The target is a mean nearest-neighbour distance of 2.7295 Å for TiMo2 (Fmmm), with a tolerance of 0.0020 Å, and the setting to be varied is the biaxial strain in the (010) plane. The calculations are done with MACE-MPA-0 in MACE. For this question, the available settings are 0, +0.5, +1 and +1.5 %. Runs at any setting in between cannot be made.

The search begins at 0 %, where the result is 2.6998 Å.

So far the value is too low. Since stretching a crystal usually moves its atoms apart, the next setting should lie on the side that corrects this, and +1 % was chosen. It gave 2.7289 Å.

The value now agrees with the target of 2.7295 Å within the tolerance, and the search is complete after two runs.